At which biaxial strain in the (100) plane does LaNdCo10 (Pmmm) have a mean nearest-neighbour distance of 2.5218 Å, within 0.0004 Å? To find out, we run MACE-MPA-0 calculations in MACE at several settings. Calculations are available only at -1.5, -1, -0.5 and 0 %, so the answer has to be chosen from among these settings.

At 0 %, the first run gives a value of 2.5244 Å. We know that stretching a crystal usually moves its atoms apart. With the value so far too high, this tells us to continue with -0.5 %, and that run yields 2.5238 Å.

This moved towards the target but fell short, so we go further, to -1.5 %, and obtain 2.5163 Å. Taking the last two runs as points on a straight line puts the target at roughly -0.77 %. Running at -1 %, as near to that as the settings allow, gives 2.5220 Å. Since this lies within the tolerance of the target value, we stop here, having made four runs in total.